## The mean nearest-neighbour distance of crystals of four elements and the search for a match

The search covers 10 crystals of four elements. The goal is a mean nearest-neighbour distance of 2.734 Å, within 0.009 Å. One by one, candidates get a Stillinger-Weber calculation in LAMMPS. One property is known from the start: the mean atomic mass. The table lists it for every candidate.

| candidate | structure | mean atomic mass (u) |
|---|---|---|
| Cd3Hg2SeS4 | R3m | 94.6 |
| ZnCd3Te3S | Amm2 | 102.2 |
| Cd3HgTe3Se | R3m | 124.9 |
| Zn2Cd9HgS12 | Cm | 72.0 |
| ZnCd3Se2S2 | Fmm2 | 78.1 |
| Cd2Hg2SeS3 | P3m1 | 100.1 |
| ZnCdTeSe | P3m1 | 96.1 |
| ZnCdHgS3 | P3m1 | 79.1 |
| Zn5CdSe4S2 | R3 | 68.3 |
| Cd3HgTe3S | Imm2 | 119.1 |

Earlier results for crystals of four elements show a pattern. Those with a higher mean atomic mass mostly have a larger mean nearest-neighbour distance. This guides the choice of the next candidate. ZnCdHgS3 comes first. It gives 2.427 Å. To bring the value up, we need a higher mean atomic mass. Cd3HgTe3Se has 124.9 u and gives 2.732 Å. The result is within the tolerance of the target value. This crystal is the answer.